**Finding the share of Zn replaced by Mg that gives Zn5HgSe2S4 (Cm) a target density**

Using the unnamed code at the r2SCAN level, we search for the share of Zn replaced by Mg that brings the density of Zn5HgSe2S4 (Cm) to 3.4 g/cm³ within 0.1 g/cm³. We considered exclusively the values 0, 20, 60, 80 and 100 %.

At 60 %, the initial calculation yields 4.1 g/cm³. The value exceeds the target. Since a single run gives no direction, we try 0 % next, obtaining 5.2 g/cm³. From a straight line through the two latest results, the target lies near 98 %. We use 100 %, the closest setting, and obtain 3.5 g/cm³. This lies within the tolerance of the target, so the search ends after three runs.

For reference, each run is given below in chronological order.

<table>
<tr><th>share replaced (%)</th><th>density (g/cm³)</th></tr>
<tr><td>60</td><td>4.1</td></tr>
<tr><td>0</td><td>5.2</td></tr>
<tr><td>100</td><td>3.5</td></tr>
</table>